## Search for the strain along [111] under uniaxial stress that gives GaSb (zinc blende) the wanted volume per atom

The aim is to find the strain along [111] under uniaxial stress at which GaSb (zinc blende) has a volume per atom of 29.56 Å³ (within 0.02 Å³), using PBEsol calculations carried out with SIESTA 5.4.2. At 0, +0.75, +1.5 and +2.25 %, and at no other setting, runs could be performed.

Starting at 0 %, the calculation yields 29.16 Å³. Given that stretching a crystal usually gives it more volume, and that the value so far is too low, the next setting is +0.75 %. It gives 29.29 Å³.

Next, +2.25 % is chosen as the available setting nearest to +2.31 %, where a straight line through the last two results meets the target. It gives 29.56 Å³. The result meets the target of 29.56 Å³ within the tolerance, which ends the search.

For reference, the runs discussed above are summarized below in chronological order.

<table>
<tr><th>strain (%)</th><th>volume per atom (Å³)</th></tr>
<tr><td>0</td><td>29.16</td></tr>
<tr><td>0.75</td><td>29.29</td></tr>
<tr><td>2.25</td><td>29.56</td></tr>
</table>